Using VASP with PBEsol, I looked for the biaxial strain in the (0001) plane at which the strain normal to the plane of Zn4CdS5 (R3m) came to -1.7 %, allowing a deviation of 0.2 %. Only the settings -2.4, -1.2, +1.2 and +2.4 % were available for runs, so I could not check anything in between.

Starting at +1.2 %, I got -0.8 %.

With the result too high, I used the fact that a crystal that is stretched in a plane usually gets thinner across it to pick the side of the next step. +2.4 % gave -1.6 %. So the answer was +2.4 %, where the value came out at -1.6 %. In total the search needed two runs.